We looked for the pressure at which the lattice parameter c of Ru (hcp) comes to 4.264 Å, give or take 0.003 Å. All runs were done with PBE in VASP. The available runs cover 0, 4, 8 and 16 GPa, and nothing in between or beyond.

The first run, at 0 GPa, gives 4.294 Å. The value so far is too high. Since pressure usually shortens the lattice parameters, the next setting to try is 4 GPa, which gives 4.278 Å. A linear estimate from the last two runs points to about 7.5 GPa. We use 8 GPa, the closest setting available, and get 4.263 Å. This is close enough to the target of 4.264 Å, and the search ends after three runs.

All runs mentioned so far are collected below, in the order they were carried out.

| pressure (GPa) | c (Å) |
|---|---|
| 0 | 4.294 |
| 4 | 4.278 |
| 8 | 4.263 |